The task is to find the biaxial strain in the (001) plane at which HfTi2WO8 (Pmmm) has a volume per atom of 11.30 Å³, to within 0.02 Å³. The answer is sought through PBEsol calculations in VASP. Only the settings 0, +0.8, +1.6 and +2.4 % may be used for the runs.

The first calculation, at 0 %, yields 11.17 Å³. Given that stretching a crystal usually gives it more volume, a value that is too low points towards +0.8 %. The run at that setting gives 11.31 Å³. That result lies within the tolerance, and the search is complete.